The question is which biaxial strain in its plane brings the mean nearest-neighbour distance of AuBr (single layer) to 2.486 Å, within 0.001 Å. Calculations with PBE in VASP 6.6.1 answer it. The available settings are -1, 0, +1 and +2 %. No others can be run.

First setting: 0 %. Result: 2.481 Å. This undershoots the target. A second setting, +2 %, tests the direction. The result is 2.472 Å. The linear estimate from the last two runs is about -1.1 %. The closest setting on offer is -1 %. The result is 2.486 Å. This is close enough to 2.486 Å. The search is complete.